Search over pressure for Zn2PbSbP (P4mm). Goal: density 6.55 g/cm³ ± 0.03 g/cm³. Each run uses PBE in VASP 6.6.1. The available settings are limited to 0, 1, 2, 3 and 4 GPa.

The search begins at 0 GPa, with a result of 6.26 g/cm³.

The value is too low. Since pressure raises the density, the next setting is 1 GPa, which gives 6.41 g/cm³.

The last two runs, joined by a straight line, put the target near 1.9 GPa. The run at 2 GPa, the closest setting available, gives 6.55 g/cm³.

The target was 6.55 g/cm³. This result is within tolerance, and the search stops here.